Target: a band gap of 2.965 eV, with a tolerance of 0.100 eV, from a pool of 16 crystals of space group R3. We calculate candidates one by one with LAK in VASP. Structure relaxation was done first, with r2SCAN, and the values here build on those structures. Listed below is the known mean atomic mass for each of the candidates.

\begin{tabular}{lr}
\hline
candidate & mean atomic mass (u) \\
\hline
Co4Si3Ge & 49.08 \\
GaCuSn2O6 & 46.67 \\
Ga3AsN2 & 52.02 \\
Ga3PN2 & 44.69 \\
Co3PdSi4 & 49.44 \\
TaNb5P6 & 69.28 \\
Cd2SiGeO6 & 42.15 \\
SnBiPS6 & 61.22 \\
InSnPS6 & 50.76 \\
Mg2SiGeO6 & 24.53 \\
GaIn6Sb7 & 115.07 \\
LiSn2BiO6 & 54.93 \\
Ga3SbN2 & 59.82 \\
Ta3Nb3AlPt & 130.45 \\
AlGa2InO6 & 37.72 \\
Co3PtSi4 & 60.53 \\
\hline
\end{tabular}

Among crystals of space group R3, a higher mean atomic mass has mostly gone with a smaller band gap in earlier results. That guides which candidate we try.

1. First up is Ga3SbN2, which gives 0.000 eV.
2. Too low. We move to a lower mean atomic mass and take AlGa2InO6, with 37.72 u, which gives 3.703 eV.
3. From the last two results, a straight line gives a mean atomic mass of about 42.12 u. Closest among the rest is Cd2SiGeO6 at 42.15 u, which gives 2.985 eV.

So this crystal is the one we were looking for.